## A search among films with (100) faces that contain silver for a given surface energy

The search looks among 12 films with (100) faces that contain silver for one with a surface energy of 0.978 J/m² ± 0.020 J/m². Candidates are calculated one by one with EAM in LAMMPS.

For each candidate, the mean nearest-neighbour distance is known from earlier calculations:

| candidate | crystal structure | film | mean nearest-neighbour distance (Å) |
|---|---|---|---|
| Al5Ag(100) | C2/m | 21.2 Å | 2.84 |
| Co2Cu4Ag(100) | C2/m | 5.3 Å | 2.53 |
| Ag2Pd(100) | C2/m | 16.9 Å | 2.77 |
| AgAu5(100) | C2/m | 21.5 Å | 2.83 |
| TiAgPd2(100) | Pmmn | 4.6 Å | 2.67 |
| Ag(100) | C2/m | 8.8 Å | 2.82 |
| Ag8Au(100) | I4/mmm | 4.3 Å | 2.78 |
| CoCuAg2(100) | Ama2 | 8.6 Å | 2.59 |
| Al6Ag(100) | C2/m | 13.0 Å | 2.79 |
| Co3Ag(100) | I4/mmm | 3.7 Å | 2.52 |
| Ni5Ag2(100) | C2/m | 10.2 Å | 2.50 |
| Ag3Pd(100) | I4/mmm | 10.3 Å | 2.79 |

Among films with (100) faces that contain silver, a larger mean nearest-neighbour distance has mostly gone with a lower surface energy in earlier results, and the search uses this as a guide.

For Ag(100), the first candidate, the surface energy comes out at 1.082 J/m². To bring the value down, Al5Ag(100) is chosen for its larger mean nearest-neighbour distance of 2.84 Å. It yields 0.980 J/m². This is the crystal the search was looking for.